**Matching a desired band gap within crystals that contain magnesium**

Among 10 crystals that contain magnesium, we seek one with a band gap of 1.5 eV to within 0.2 eV, calculating the band gap with revPBE in SIESTA for one candidate at a time. The table below gives the mean nearest-neighbour distance of each candidate, taken from previous calculations.

```
candidate	structure	mean nearest-neighbour distance (Å)
Mg3Cd2Te3Se2	Cm	2.715
MgPd3	Cu3Au type	2.830
MgF2	fluorite	2.196
MgCd3Te4	P3m1	2.893
Mg2Zn2TeSe3	Cm	2.596
Mg2Cd2TeSe3	Cm	2.693
Mg2Hg2TeSe3	Cm	2.704
Mg2Zn	R32	2.991
MgF2	P4_2/mnm	2.059
LuMg3	Cu3Au type	3.282
```

Previous results for crystals that contain magnesium reveal an inverse correlation: those with a larger mean nearest-neighbour distance mostly exhibit a smaller band gap. This informs the order of evaluation.

The first candidate, Mg2Cd2TeSe3, gives a band gap of 1.1 eV.

The result is below the target, so Mg2Zn2TeSe3, with a smaller mean nearest-neighbour distance of 2.596 Å, is calculated next and gives 1.5 eV.

The result for Mg2Zn2TeSe3, 1.5 eV, meets the target, completing the search after two runs.